Out of 11 crystals of space group P-6m2, one with a maximum zone-centre phonon frequency without LO shift of 709.5 cm⁻¹ is wanted, within 20.0 cm⁻¹. The maximum zone-centre phonon frequency without LO shift of each candidate is calculated separately, with SevenNet-l3i5 in SevenNet.

The following table gives the volume per atom of the candidates, based on earlier calculations.

| candidate | volume per atom (Å³) |
|---|---|
| Sc2Ni2N3Cl3 | 15.27 |
| CrMo3N4 | 9.84 |
| Mo2SiC | 12.73 |
| CsYMn2O6 | 13.72 |
| Ti6BiSb | 18.25 |
| Al2CuAuO4 | 10.88 |
| Ti2Se2O | 17.66 |
| ZnGa2PbO6 | 12.36 |
| Sc2AlGaO6 | 10.97 |
| Na4SrCS | 23.23 |
| InNi4Si | 12.31 |

The selection is guided by a trend seen in earlier results for crystals of space group P-6m2: a larger volume per atom mostly comes with a lower maximum zone-centre phonon frequency without LO shift.

A first calculation for Na4SrCS gives a maximum zone-centre phonon frequency without LO shift of 274.8 cm⁻¹. This is too low, so the next candidate has a smaller volume per atom: CsYMn2O6, whose volume per atom is 13.72 Å³. It gives 655.9 cm⁻¹. A straight line through the last two results puts the target at a volume per atom of about 12.38 Å³. Of the candidates left, ZnGa2PbO6 comes nearest, at 12.36 Å³, and it gives 663.7 cm⁻¹. Since the value is too low, the next choice is Sc2AlGaO6, with a smaller volume per atom of 10.97 Å³. The result is 686.5 cm⁻¹. The result is below the target. We therefore move to a crystal with a smaller volume per atom, namely Al2CuAuO4 (10.88 Å³), which gives 706.0 cm⁻¹. That value is close enough to 709.5 cm⁻¹, so this crystal is the one sought, found after five runs.